### Finding the biaxial strain in the (010) plane that gives Ti2N2O (Cmc2_1) a chosen in-plane stress

The aim is to find the biaxial strain in the (010) plane at which the in-plane stress of Ti2N2O (Cmc2_1) reaches 2.5 GPa, within 0.2 GPa. Calculations with PBEsol in VASP 6.6.1 answer this. The available runs cover the settings -1.5, -0.75, +0.75 and +1.5 %. No other setting can be run.

The initial setting is -0.75 %. It gives -1.0 GPa. The last result was too low. The correction follows from the fact that more stretching needs more tensile stress. The next run was made at +0.75 %. This gave 1.1 GPa.

Following a straight line through the two latest results, the target should lie near +1.75 %. The run is made at +1.5 % and yields 2.4 GPa. This result lies within the tolerance, so the search ends here.

The complete set of runs is given below in the order of execution.

| strain (%) | in-plane stress (GPa) |
|---|---|
| -0.75 | -1.0 |
| 0.75 | 1.1 |
| 1.5 | 2.4 |